**Screening films that contain palladium by maximum atomic spin moment**

Search among 10 films that contain palladium for a maximum atomic spin moment of 0.821 μB within 0.060 μB, calculating one candidate at a time with PBEsol in SIESTA 5.4.2. The table gives the density of states near the Fermi level of each candidate, taken from earlier calculations.

```
candidate       crystal structure                     film  DOS within 0.2 eV of the Fermi level (states/eV per atom)
Co2Pd3(111)                     –  11 Å, Co at the surface                                                       1.21
Ta5V3Pd(100)                    –   10 Å, V at the surface                                                       1.26
Ni2CuPd(001)                    –   9 Å, Cu at the surface                                                       1.49
Ni2Pd(11-20)                P-3m1                    3.9 Å                                                       1.76
Mn2Co4Pd3(001)                  –  12 Å, Mn at the surface                                                       0.90
Ni3Pd(110)                   Pmmm                    8.3 Å                                                       1.73
CoPdSn2(10-10)              P-3m1                    3.4 Å                                                       1.27
Co5Pd2(110)                     –   9 Å, Pd at the surface                                                       1.08
Ni4Pd(001)                   C2/m                    5.3 Å                                                       1.90
Ni3Pd2(100)                  C2/m                   11.0 Å                                                       1.63
```

In earlier results for films that contain palladium, the maximum atomic spin moment is mostly smaller when the density of states near the Fermi level is higher. This is used to pick candidates.

1. Run 1 is Ni3Pd(110), with maximum atomic spin moment at 0.748 μB.
2. That is too low, so the next candidate has a lower density of states near the Fermi level: Ni3Pd2(100), with 1.63 states/eV per atom. It gives 0.834 μB.

It is within tolerance, so this is the crystal sought.